Target: a minimum direct gap of 1.64 eV for MoSe2 (single layer), within 0.01 eV. The setting varied is biaxial strain in its plane, and each run uses PBEsol in VASP. The available settings are limited to -1, -0.5, 0, +0.5 and +1 %.

A first run at 0 % yields 1.58 eV. As the value is too low and the direction is not yet known, the next run is at -1 %. It yields 1.69 eV.

A straight line through the last two runs reaches the target at about -0.55 %. The nearest available setting is -0.5 %, which gives 1.64 eV. The result is close enough to the target, and no further runs are needed.